**Search over biaxial strain in the (0001) plane for a target volume per atom of ZnS (P6_3mc)**

For ZnS (P6_3mc), the question was at which biaxial strain in the (0001) plane its volume per atom would equal 19.346 Å³, within 0.060 Å³. It was answered with PBEsol calculations run in SIESTA. Runs were possible only at -4.5, -3, -1.5 and 0 %.

The first run, at 0 %, gave 19.718 Å³. At this point the result was too high. It is known that stretching a crystal usually gives it more volume, so the search moved to -3 %. This gave 18.927 Å³.

The straight line through the two latest points met the target at about -1.4 %. At -1.5 %, the nearest available setting, the result was 19.321 Å³. The result matched the target of 19.346 Å³ within the tolerance, and no further runs were made.